Determination of the pressure that gives CdF2 (fluorite) a prescribed minimum direct gap

This entry determines the pressure at which CdF2 (fluorite) attains a minimum direct gap of 6.608 eV, within a tolerance of 0.005 eV. The calculations use GLLB-SC and were run in GPAW 26.7.0. Structural relaxation preceded these calculations and was carried out with PBEsol. It should be understood that results can be obtained solely at 0, 2.5, 5 and 10 GPa.

Starting at 5 GPa, one obtains 6.700 eV. As the result is too high and its dependence on the setting is not yet known, a second run is carried out at 2.5 GPa. The value obtained is 6.667 eV. On a linear estimate from the preceding two runs, the target should be met near -2.0 GPa. The next run is at 0 GPa, the nearest setting available, and gives 6.607 eV. This value lies within the tolerance, so no further runs are needed.